**Search for the biaxial strain in the (001) plane at which Na2CaOF2 (P4/mmm) reaches a given mean nearest-neighbour distance**

At which biaxial strain in the (001) plane does the mean nearest-neighbour distance of Na2CaOF2 (P4/mmm) reach 2.2716 Å, within 0.0008 Å? Calculations with PBEsol in Quantum ESPRESSO 7.5 answer this. Only the settings -1, -0.5, 0, +0.5 and +1 % are available for runs.

Starting at +1 %, the result is 2.2703 Å.

The first run used an end of the available range and gave a value below the target. Only settings on one side remain, so 0 % is run next. It gives 2.2780 Å.

Since the results at 0 % and +1 % bracket the target, +0.5 % is tried next and gives 2.2741 Å.

Neither of the neighbouring settings +0.5 % and +1 % gives a result within the tolerance, although 2.2716 Å lies between their results. The nearer result is that of +1 %, 2.2703 Å. The target would be reached at about +0.83 % on a straight line between them.

The table below lists all runs described above, in the order in which they were made.

```
strain (%),mean nearest-neighbour distance (Å)
1,2.2703
0,2.2780
0.5,2.2741
```